### What biaxial strain in the (001) plane gives Si (diamond) the mean nearest-neighbour distance we are after

Our target is a mean nearest-neighbour distance of 2.3344 Å for Si (diamond), within 0.0010 Å, and the setting to vary is the biaxial strain in the (001) plane. Each run is a spline MEAM calculation in LAMMPS 22 Jul 2025. The calculations can only be run at a fixed set of settings, however: -3, -2, -1 and 0 %.

The first run, at 0 %, gives 2.3518 Å. At this point the value is too high. It is well established that stretching a crystal usually moves its atoms apart, so -2 % is the sensible next step. It gives 2.3376 Å. The change was in the right direction, though too small. Pushing on to -3 % gives 2.3306 Å. Neither -3 % nor -2 % will do, although the target of 2.3344 Å sits between their results. These are neighbouring settings, so nothing in between is available. The best that can be offered is -2 %, at 2.3376 Å, while a linear estimate places the ideal setting near -2.5 %.